The task is to find, among 15 crystals of space group Imm2, a crystal whose minimum direct gap is 1.28 eV to within 0.08 eV. The minimum direct gap is computed with SCAN in VASP, one crystal after another. Before the calculations, all structures were relaxed with a different method, PBEsol. The mean atomic mass is already known for every candidate and is listed below.

```
candidate    mean atomic mass (u)
Y2Sc2AlPN4                     38
YScAlN3                        34
Si5Ge                          36
B3P2N                          18
AlGaInSb3                      96
Zn2HgSeS2                      79
ZnCd2Hg2S5                     85
Al2Ga2InSb5                    92
SiGeSn2O8                      39
Al2Ga2InP5                     46
Si3GeSn2                       66
ScAlInN3                       38
Ge3Sn3N8                       49
Zn3Hg2SeS4                     80
Al7As2P3N2                     33
```

Earlier results for crystals of space group Imm2 show that those with a higher mean atomic mass mostly have a smaller minimum direct gap. We use this to decide which candidate to try next.

The first calculation, for Si3GeSn2, gives 0.39 eV. With the value too low, the next choice is Al7As2P3N2, which has a lower mean atomic mass of 33 u and gives 0.63 eV. The result is below target, so B3P2N, with a lower mean atomic mass of 18 u, is next. It gives 1.31 eV. So this is the crystal we were looking for.